For TaC (rock salt), runs with PBE in CP2K 2026.2 were used to locate the biaxial strain in the (001) plane that gives a volume per atom of 10.67 Å³ ± 0.02 Å³. Results exist for the settings -2.4, -1.6, -0.8 and 0 % only. Intermediate settings were not computed.

The first run, at 0 %, gives 11.08 Å³.
As stretching a crystal usually gives it more volume, and the value obtained so far was too high, the search continued with −1.6 %. The result was 10.81 Å³.
From the last two points, a linear estimate puts the target at roughly −2.43 %. The nearest setting is −2.4 %, where the result is 10.66 Å³.
As the result falls within the tolerance, the search is complete.